This section determines which biaxial strain in the (0001) plane brings the volume per atom of Si2GeSn (P3m1) to 24.36 Å³ within 0.06 Å³, using SevenNet-0 in SevenNet 0.13.0. Calculations are available only at -2, -1, 0, +1 and +2 %.

The initial run is made at 0 % and gives 24.50 Å³. It is known that stretching a crystal usually gives it more volume. Given a result that is too high, the search continued with −1 %, which gave 24.18 Å³. Between −1 % and 0 % no further setting is available, and neither of their results lies within the tolerance of the target value. The target, 24.36 Å³, would be reached at about −0.4 % on a straight line between them. The closest result is that of 0 %, 24.50 Å³.